The question for this entry: at which share of S replaced by Se does the lattice parameter b of ZrHf2S6 (single layer) reach 9.9715 Å, within 0.0090 Å? We answer it with PET-MAD-S 1.6 calculations in UPET. Calculations can be done at 0, 16.7, 58.3, 91.7 and 100 %, and at no other setting.

Starting point: 100 %, which gives 9.9990 Å. With the first run at an end of the range and its value too high, there is just one side left to search. Next in line is 58.3 %, giving 9.8842 Å. The linear estimate from the two latest results is about 90.0 %. At 91.7 %, the nearest available setting, the result is 9.9760 Å. This is close enough to the target of 9.9715 Å, and the search stops after three runs.